Aim of this series: the pressure giving Nb4P2O (P-6m2) a lattice parameter a of 3.5073 Å within 0.0020 Å, found from runs with optB88-vdW in SIESTA. The runs were limited to 0, 2, 4 and 8 GPa. No other settings were possible.

The first run, at 8 GPa, gave 3.4729 Å. The value so far was too low. Since pressure usually shortens the lattice parameters, the next run used 4 GPa, on the side this pointed to, and gave 3.4949 Å. A straight line through the last two runs reached the target at about 1.7 GPa. The nearest available setting was 2 GPa, which gave 3.5065 Å. The search ended here, since the result was inside the tolerance. Total: three runs.